### Reaching a target volume per atom in BaHgO2 (R-3m) through the biaxial strain in the (0001) plane

To find the biaxial strain in the (0001) plane at which BaHgO2 (R-3m) has a volume per atom of 23.035 Å³ (within 0.030 Å³), I ran PBEsol calculations in Quantum ESPRESSO. We can run the calculations at -1.5, -1, -0.5 and 0 % and at no other setting.

I started at 0 %, which gives 23.412 Å³. So far the value is too high. The next setting follows from the fact that stretching a crystal usually gives it more volume, which points to -1 %. Its result is 23.095 Å³. That moved toward the target without reaching it, so the next run is at -1.5 %. It gives 22.936 Å³. There is no setting between -1.5 % and -1 %, and the target of 23.035 Å³ sits between their results without either being within the tolerance. The closest is -1 %, giving 23.095 Å³. A linear estimate for the target is about -1.19 %.